I want to find, among 13 crystals that contain silicon, one with a minimum direct gap of 2.6 eV within 0.1 eV. Each candidate is calculated separately with MS-B86bl in VASP 6.6.1. I start from the mean nearest-neighbour distances found in earlier calculations, listed here for each candidate.

\begin{tabular}{lr}
\hline
candidate & mean nearest-neighbour distance (Å) \\
\hline
ZrSiS4 (I4\_1/amd) & 2.214 \\
Si3GeO8 (Pmmm) & 1.791 \\
SiGe (P3m1) & 2.404 \\
SiSn6O8 (F-43m) & 1.957 \\
MgSiAs2 (I-42d) & 2.441 \\
TiSi3O8 (Pmmm) & 1.797 \\
SiGe6O8 (F-43m) & 1.834 \\
Si3SnO8 (Pmmm) & 1.811 \\
CaSiAs2 (I-42d) & 2.514 \\
SiPb6O8 (F-43m) & 2.019 \\
SiO2 (C222\_1) & 1.616 \\
SiC (P3m1) & 1.894 \\
SiSn (P3m1) & 2.614 \\
\hline
\end{tabular}

Earlier results for crystals that contain silicon show that those with a larger mean nearest-neighbour distance mostly have a smaller minimum direct gap. I use this to choose the next candidate.

First I calculate SiGe: 1.1 eV.

The value is too low, so the next candidate is SiPb6O8, with a smaller mean nearest-neighbour distance of 2.019 Å. It yields 2.6 eV.

This crystal is the answer, and I need no further candidates.